## Finding a crystal with a set density among crystals that contain titanium

Goal: find, among 11 crystals that contain titanium, a crystal whose density is 2.92 g/cm³ give or take 0.10 g/cm³. Method: LDA, code: VASP, one crystal per run. The candidates and their known mean atomic mass are listed in the table below.

| candidate | structure | mean atomic mass (u) |
|---|---|---|
| TiSiN2O | Cc | 24 |
| KTi2BiO6 | Pmm2 | 44 |
| BaSrTi2O6 | Cm | 42 |
| ZrHf2TiSe8 | P-42m | 94 |
| TiSnPb2O6 | P4mm | 68 |
| TiMo | Cmme | 72 |
| HfTi3Si4 | Pmmm | 54 |
| Ti3InN4 | Pm-3m | 39 |
| HfTiO4 | P2/c | 48 |
| Ti3NbSi4 | Pmmm | 44 |
| TiTaW2Mo4 | P4/mmm | 123 |

Earlier results tell us that for crystals that contain titanium, the density is mostly higher when the mean atomic mass is higher. That guides the choice here.

1. For TiSnPb2O6, the first candidate, the density is 8.79 g/cm³.
2. That is too high, so next we take a crystal with a lower mean atomic mass: TiSiN2O, whose mean atomic mass is 24 u. It gives 2.87 g/cm³.

This is close enough to the target of 2.92 g/cm³, and the search ends with this crystal after two runs.